Goal: find a crystal among 13 crystals of space group R-3m that contain palladium with a formation energy of -0.38 eV/atom ± 0.04 eV/atom. Each candidate gets its own r2SCAN run in VASP. For each candidate, the volume per atom from earlier calculations is as follows.

```
candidate   volume per atom (Å³)
MnPdO2                     11.59
TaPd                       16.38
Co3CuPd4O8                 10.46
NiPdGe4                    16.70
FePd                       13.77
PdPt                       15.11
NiPd                       13.17
Zn2PdPtO4                  11.49
CuPdO2                     11.09
TiPd                       15.70
Sr2Pd3Pt                   20.19
ZnPdO2                     11.55
Li3PdOs3O8                 10.32
```

Among crystals of space group R-3m that contain palladium, a larger volume per atom has mostly gone with a higher formation energy in earlier results, so the search uses that as a guide. Candidate 1 is MnPdO2, with a formation energy of -1.46 eV/atom. Too low. Going to a larger volume per atom, I picked NiPdGe4 (16.70 Å³), which gives -0.12 eV/atom. A straight line through the last two results puts the target at a volume per atom of about 15.71 Å³. Among the remaining candidates, TiPd comes nearest, at 15.70 Å³. It gives -0.36 eV/atom. So this crystal is the one, and no further candidates need checking.